### Target formation energy in crystals of three elements: candidate search

The question is which of 10 crystals of three elements reaches a formation energy of -3.192 eV/atom within 0.100 eV/atom. Calculations with r2SCAN in the unnamed code address one candidate at a time.

Earlier calculations give the following values of mean nearest-neighbour distance for the candidates.

```
candidate         structure  mean nearest-neighbour distance (Å)
Ca3Nb2O8               C2/m                                1.944
In2HgS4              spinel                                2.580
Mo2P3F3                Cmmm                                2.132
CaTiO3     cubic perovskite                                2.085
TiAgS2                P-3m1                                2.545
YMgGe              P6_3/mmc                                2.840
Ta2Nb3As5              C2/m                                2.596
Th8CdCu3               P422                                3.003
Sr4Te3S               Pm-3m                                3.283
SrCoF6                 R-3m                                1.946
```

For crystals of three elements, earlier results indicate that mean nearest-neighbour distances and formation energies mostly rise together. Candidates are chosen accordingly. The first candidate is In2HgS4, with a formation energy of -0.665 eV/atom. Above target. SrCoF6, whose mean nearest-neighbour distance is smaller at 1.946 Å, gives -2.768 eV/atom. A candidate with a smaller mean nearest-neighbour distance should bring the value down. The next one is Ca3Nb2O8, whose mean nearest-neighbour distance is 1.944 Å, and it gives -3.123 eV/atom. This crystal satisfies the search for -3.192 eV/atom. Total: three runs.